So, for CuInS2 (I-42d): which share of S replaced by Te brings its mean nearest-neighbour distance to 2.398 Å, to within 0.010 Å? We'll work it out with PBEsol, using VASP. We can only run it at 0, 25, 50, 75 and 100 %, so those are the settings to pick from.

The first run, at 25 %, gives 2.370 Å. We're under the target. To see which way things go, we try 75 %, and that gives 2.444 Å. If you draw a straight line through the last two points, it reaches the target near 44 %. So we go to 50 %, the closest available, and get 2.405 Å. This result meets the target within the tolerance, and with three runs made, we're finished.